## Finding the biaxial strain in the (10-10) plane that gives LiNbO3 (R3c) the wanted minimum direct gap

This entry tracks the search for the biaxial strain in the (10-10) plane that brings the minimum direct gap of LiNbO3 (R3c) to 3.33 eV, within 0.01 eV, using PBEsol calculations in VASP. We only have calculations at 0, +0.8, +1.6 and +2.4 %, so those are the settings to choose from.

We start at 0 %, which gives 3.50 eV. An extreme setting was tried first. The value there is too high. Only one direction is left open. Setting +1.6 % is run next. It yields 3.37 eV. The last two points, joined by a straight line, hit the target at about +2.09 %. At +2.4 %, the nearest setting on offer, the result is 3.32 eV. This is close enough to the target of 3.33 eV, and the search ends after three runs.